The share of Hg replaced by Ag at which Li3Hg (Fm-3m) has a volume per atom of 17.13 Å³ (tolerance 0.03 Å³) is determined from a series of PBE calculations with VASP. Calculations are available only at 0, 25, 50, 75 and 100 %.

An initial calculation at 75 % gives 16.92 Å³.

Too low, and with a single point the direction is undetermined. A second run at 50 % yields 17.13 Å³. This satisfies the tolerance for the target value 17.13 Å³, and the search ends after two runs.